Reaching a target density for SnO2 (Pbcn) by adjusting the share of Sn replaced by Si

The target is a density of 6.6 g/cm³ for SnO2 (Pbcn). A deviation of up to 0.1 g/cm³ is acceptable. We change the share of Sn replaced by Si and calculate with PBEsol in VASP. Only the following settings can be chosen for a run: 0, 25, 50, 75 and 100 %.

At 50 %, the first calculation yields 6.0 g/cm³.
This value is too low. One run does not tell us which way to go. So we make a second run at 100 %, which gives 4.3 g/cm³.
A linear estimate from the last two runs points to about 32 %. We cannot use that exact value. The closest setting is 25 %, and it gives 6.6 g/cm³.
This is within the tolerance. So the search stops here.